## Finding the share of La replaced by Y that gives La3LuO6 (Cm) a prescribed maximum zone-centre vibration frequency

Calculations with MACE-MPA-0 in MACE are used to determine the share of La replaced by Y at which the maximum zone-centre vibration frequency of La3LuO6 (Cm) equals 568.6 cm⁻¹, within 3.0 cm⁻¹. It is assumed that runs are possible at 0, 33.3, 66.7 and 100 % and at no other settings.

A first run is made at 0 %, and a value of 513.5 cm⁻¹ is obtained. A result that is too low was obtained at the extreme setting used first. Hence only the settings on the remaining side need be considered. With 66.7 %, the value 566.9 cm⁻¹ is found. This value is accepted, as it lies within the tolerance of the target.